The task is to find the pressure that gives Al2Cu (I4/mcm) a basal-plane Drude plasma energy of 8.532 eV, to within 0.005 eV. The basal-plane Drude plasma energy is calculated with PBEsol in the unnamed plane-wave code. Calculations can be run only at the settings 0, 2.5, 5 and 7.5 GPa.

Starting at 0 GPa, we obtain 8.585 eV. The opening run sat at one end of the range of settings. Its value is too high. This leaves only the settings on one side. The search continues with 2.5 GPa, which yields 8.546 eV. A further step in the same direction is needed. The run at 5 GPa gives 8.521 eV. The settings 2.5 GPa and 5 GPa are neighbours in the list of those available. The target of 8.532 eV lies between their results. Neither result falls within the tolerance. The closer of the two is 5 GPa, with 8.521 eV. A straight line between the two results reaches the target at about 3.9 GPa.

For reference, the next table records every run in this section. The rows follow the order in which the runs were made.

```
pressure (GPa)  basal-plane Drude plasma energy (eV)
0                                              8.585
2.5                                            8.546
5                                              8.521
```